Among 8 crystals with the rock-salt structure, which one has a Fermi velocity of 8.352 ×10⁵ m/s, within 0.300 ×10⁵ m/s? We calculate the Fermi velocity one candidate at a time with WC in PySCF. The geometries used here come from an earlier relaxation with PBE.

To guide the choice, this is the mean atomic mass of every candidate, already known:

| candidate | mean atomic mass (u) |
|---|---|
| TbN | 86.5 |
| HoS | 98.5 |
| TmN | 91.5 |
| NbN | 53.5 |
| TbS | 95.5 |
| HoTe | 146.3 |
| SiSn | 73.4 |
| HoP | 98.0 |

For crystals with the rock-salt structure, earlier results show that the mean atomic mass and the Fermi velocity mostly move in opposite directions, with a higher mean atomic mass going along with a lower Fermi velocity, and that guides the search. First up is HoTe, which gives 0.415 ×10⁵ m/s. Since that is too low, HoS, with a lower mean atomic mass of 98.5 u, is next. Result: 8.134 ×10⁵ m/s. This is the one we wanted, and the search ends after two runs.